The question here is which share of Zn replaced by Mg gives ZnO (rock salt) a volume per atom of 9.77 Å³, to within 0.02 Å³. Calculations with PBEsol, run in VASP 6.6.1, are used to answer it. The possible settings for a run are limited to 0, 25, 50, 75 and 100 %, so the answer has to be found among these values.

We begin at 25 %, which yields 9.67 Å³.

A second run at 0 % is needed, as the value is too low and one point alone cannot show which way to go. It yields 9.76 Å³. That is within the tolerance, and no further run is needed.